# Finding the pressure that gives K4CdAs2 (R-3m) a target lattice parameter a

Goal of this workflow: a lattice parameter a of 5.5789 Å (within 0.0200 Å) for K4CdAs2 (R-3m), reached by adjusting the pressure. Each run is an r2SCAN calculation in VASP. Calculations are possible at 0, 2, 4 and 6 GPa, and at no other settings.

At 0 GPa, the first calculation comes out at 5.7856 Å. The result so far is too high. Since pressure usually shortens the lattice parameters, the next run moves to 4 GPa, which gives 5.4403 Å. The last two results, joined by a straight line, point to about 2.4 GPa. Running at the nearest available setting, 2 GPa, gives 5.5806 Å. Since the value is within the tolerance, the workflow stops at this point.